Which of these 9 crystals of space group R-3m has a density of 5.273 g/cm³, within 0.200 g/cm³? The density is calculated for one candidate at a time with PBE in CP2K. The mean atomic mass of every candidate is already known and listed below.

\begin{tabular}{lr}
\hline
candidate & mean atomic mass (u) \\
\hline
AgPt & 151.48 \\
In3Pb2Se2 & 130.97 \\
Zr2SiC & 55.64 \\
Ti2SiC & 33.96 \\
TaVSi2 & 72.02 \\
ZrNb3C4 & 52.25 \\
TiMoSi2 & 50.00 \\
Hf2SiC & 99.27 \\
SrZrAs2 & 82.17 \\
\hline
\end{tabular}

The choice is guided by earlier results for crystals of space group R-3m. There, crystals with a higher mean atomic mass mostly had a higher density. The search opens with Ti2SiC, whose density is 4.295 g/cm³. That is too low, so next is a crystal with a higher mean atomic mass. This is TiMoSi2, at 50.00 u, and it gives 5.188 g/cm³. That matches 5.273 g/cm³ within the tolerance, so this is our crystal.